At what pressure does W2Te2SeS (P3m1) attain a mean nearest-neighbour distance of 2.5696 Å, to within 0.0004 Å? Calculations with rev-vdW-DF2 in Quantum ESPRESSO 7.5 are used to answer this. Within this study, a crystal can be evaluated at 0, 0.5, 1 and 2 GPa only.

A first calculation is made at 0 GPa and returns 2.5777 Å. So far the value is too high. It is known that pressure usually brings the atoms closer together. The search therefore moves to 1 GPa, and the result is 2.5735 Å. A straight line through the last two results reaches the target at about 1.93 GPa. The nearest available setting, 2 GPa, gives 2.5694 Å. This agrees with the target of 2.5696 Å within the tolerance, and the search ends after three runs.